The runs below seek the biaxial strain in the (11-20) plane at which K2TaNbO6 (R3m) has a density of 5.91 g/cm³, within 0.02 g/cm³. All of them were carried out with r2SCAN in VASP. Because runs are possible only at -4.5, -3, -1.5 and 0 %, any setting outside this list lies beyond what the data set can address.

Starting at 0 %, the value obtained is 5.78 g/cm³.

The value so far was too low, and since stretching a crystal usually lowers its density, the search moved to -1.5 %, which gave 5.90 g/cm³.

That result lies close enough to the target of 5.91 g/cm³, and no further runs were needed.